**Among crystals that contain strontium: a crystal with a target formation energy**

For 10 crystals that contain strontium, a formation energy of -2.9147 eV/atom is sought, within 0.1000 eV/atom. One candidate at a time is calculated, using PBE in CP2K. For each candidate, volume per atom has already been calculated. The results are given in the table.

| candidate | volume per atom (Å³) |
|---|---|
| Sr2TaGaO6 (Fm-3m) | 12.7 |
| SrZrHfPbO6 (I-4) | 14.2 |
| Sr2TaBiO6 (P4/mmm) | 15.8 |
| Ba3Sr3Pb2SO (I-42m) | 36.6 |
| K2Ba3SrCa2 (R3m) | 58.6 |
| Sr2GaIn2Pb (P3m1) | 32.3 |
| SrGa2Pd2 (I4/mmm) | 20.9 |
| BaSrHfTiO6 (Pmm2) | 13.7 |
| SrCaPt10 (P6/mmm) | 18.9 |
| Ba3SrPb4 (Cm) | 41.9 |

Among crystals that contain strontium, a larger volume per atom has mostly been found together with a higher formation energy. The choice of candidates is guided by this.

The first choice is BaSrHfTiO6, with a result of -3.2719 eV/atom.

The value is too low. The next candidate, SrCaPt10, has a larger volume per atom (18.9 Å³). For it, -0.5118 eV/atom is obtained.

From a straight line through the last two results, about 14.4 Å³ is expected for the volume per atom. SrZrHfPbO6 is nearest among those left, with 14.2 Å³. It gives -2.9590 eV/atom.

This is the crystal that was looked for, and the search ends.